A crystal with a chosen formation energy among crystals that contain tungsten

To find, among 9 crystals that contain tungsten, the one with a formation energy of -1.67 eV/atom, within 0.06 eV/atom, I calculated the candidates one by one using PBE in the unnamed code.

From earlier calculations, the mean nearest-neighbour distance of each candidate is already known, as the table below shows.

| candidate | mean nearest-neighbour distance (Å) |
|---|---|
| CrWO6 (P4/mmm) | 1.848 |
| WMo (Cmme) | 2.743 |
| WMoSe6 (Cmmm) | 2.466 |
| IrWO5 (Amm2) | 1.901 |
| TaAlWC (R3m) | 2.317 |
| TiWCN (P3m1) | 2.174 |
| Ga3W2 (P4/m) | 2.584 |
| WMoN2 (Cm) | 2.175 |
| TiWSiC (R3m) | 2.252 |

Among crystals that contain tungsten, a larger mean nearest-neighbour distance has mostly gone with a higher formation energy in earlier results, which helped decide which candidate to try. The search began with Ga3W2, at 0.27 eV/atom. Being too high, the result pointed to a crystal with a smaller mean nearest-neighbour distance. That was CrWO6, at 1.848 Å, with a result of -1.64 eV/atom. That makes this crystal the one being looked for, and the search stops here.